**Adjusting biaxial strain in the (001) plane to reach a chosen density for LaIrGe3 (I4mm)**

This search looks for the biaxial strain in the (001) plane giving LaIrGe3 (I4mm) a density of 8.937 g/cm³, with a tolerance of 0.020 g/cm³. Each run is an r2SCAN calculation in GPAW. Worth bearing in mind that runs are limited to -1, 0, +1 and +2 %.

A first calculation at 0 % comes out at 9.143 g/cm³.

Because stretching a crystal usually lowers its density, and the current value is too high, +2 % is the setting to try next. It gives 8.937 g/cm³.

That is within the tolerance of the target, so the search stops here after two runs.